# Exercise: choosing among crystals that contain molybdenum by Fermi velocity

Which of these 11 crystals that contain molybdenum reaches a Fermi velocity of 5.03 ×10⁵ m/s, within 0.09 ×10⁵ m/s? Candidates are calculated singly with PW91 in SIESTA. A separate method, PBEsol, was used to relax the structures first. Each candidate's mean atomic mass is available from the start:

| candidate | structure | mean atomic mass (u) |
|---|---|---|
| VMoC2 | P-3m1 | 43 |
| WMoC2 | P-3m1 | 76 |
| HfMoN2 | P-6m2 | 76 |
| NiMo | R-3m | 77 |
| ZrMoN2 | P-3m1 | 54 |
| IrMo | WC type | 144 |
| AgMo | R-3m | 102 |
| TaMoC2 | P-3m1 | 75 |
| FeMo2 | CdI2 type | 83 |
| CuMo | R-3m | 80 |
| AlMo | R-3m | 61 |

Guide: in earlier results for crystals that contain molybdenum, the Fermi velocity is mostly higher where the mean atomic mass is higher.

The first candidate is HfMoN2, with a Fermi velocity of 4.77 ×10⁵ m/s. The result is below the target, so we move to a higher mean atomic mass and take FeMo2, at 83 u. Result: 4.99 ×10⁵ m/s. The search ends here: this crystal is the one sought, after two runs.